For SrSnO3 (cubic perovskite), we search for the pressure that gives a band gap of 2.73 eV, within 0.07 eV, using r2SCAN as implemented in VASP 6.6.1. We compute this quantity only at 0, 2.5, 5 and 10 GPa.

We start at 0 GPa and obtain 2.15 eV.

The search starts at one end of the range, where the value turns out too low. The remaining settings all lie on one side, and the run with 5 GPa returns 2.54 eV.

Moving further, to 10 GPa, gives 2.90 eV, as the previous step went the right way but stopped short of the target.

Between 5 GPa and 10 GPa, two adjacent settings, the result passes through the target of 2.73 eV without either run landing within the tolerance. The better of the two is 10 GPa, at 2.90 eV. A linear estimate puts the crossing at roughly 7.6 GPa.